The pressure at which EuAl9Co2 (P6/mmm) reaches a target mean nearest-neighbour distance

We want to find the pressure at which the mean nearest-neighbour distance of EuAl9Co2 (P6/mmm) reaches 2.4731 Å, within 0.0050 Å. We answer this with calculations using PBE in VASP 6.6.1. Only the following settings are possible for the runs: 0, 5, 10 and 15 GPa.

The first result, at 0 GPa, is 2.5103 Å. The result was too high, so the setting had to change. From physics, pressure usually brings the atoms closer together. This points to 10 GPa, which gave 2.4423 Å. Fitting a straight line to the last two runs, we expect the target at about 5.5 GPa. We run at 5 GPa, as close as we can get. The result is 2.4729 Å. This result is within the tolerance. The search took three runs in total.